The biaxial strain in the (100) plane at which GaInSe2 (I4/mcm) reaches a given mean nearest-neighbour distance

The runs below search for the biaxial strain in the (100) plane that gives GaInSe2 (I4/mcm) a mean nearest-neighbour distance of 2.573 Å, allowing 0.003 Å either way. They were done with PET-OMAD-S in UPET. The data set contains runs for -4.5, -3, -1.5 and 0 %, and for no other settings.

The first run, at 0 %, gives 2.612 Å. The current value is too high, and stretching a crystal usually moves its atoms apart. The search therefore moves to −3 %, which gives 2.580 Å.

That moved toward the target without reaching it. Going further, to −4.5 %, gives 2.564 Å. No setting meets the tolerance. The target of 2.573 Å lies between the results for −4.5 % and −3 %, which are neighbouring settings, but neither result is close enough. The closest is −3 %, with 2.580 Å. A straight line between the two results reaches 2.573 Å at about −3.7 %.